We search among 10 crystals of space group Cm for one with a Young's modulus of 27 GPa within 4 GPa, computing one candidate at a time with MACE-MPA-0 in MACE. The following table gives the volume per atom of the candidates, as obtained in earlier calculations.

```
candidate    volume per atom (Å³)
BiSb3Te4Se2                 33.47
Mg3CuO4                     11.28
Zn4TeS3                     22.44
Ga3In3As2P4                 24.73
VMn2BiO7                    12.87
MgCuO2                      12.01
Sc2TiGeO7                   13.19
Ni5Pd3B4                    10.66
Ni5Pd2IrSi8                 13.11
Si10GeC                     18.87
```

Among crystals of space group Cm, a larger volume per atom has mostly gone together with a lower Young's modulus in earlier results, and the search makes use of this.

We start with Mg3CuO4. The calculation gives 97 GPa. The result lies above the target. We move to a larger volume per atom and choose Zn4TeS3 (22.44 Å³), which yields 68 GPa. Too high. Next comes Ga3In3As2P4, with a larger volume per atom of 24.73 Å³. We obtain 79 GPa. The rule of thumb fails for Ga3In3As2P4, so more than the volume per atom matters here. We go on with the search. Since the result is too high, we go to a larger volume per atom: BiSb3Te4Se2, at 33.47 Å³, gives 25 GPa. That is within the tolerance, so the search has found its crystal.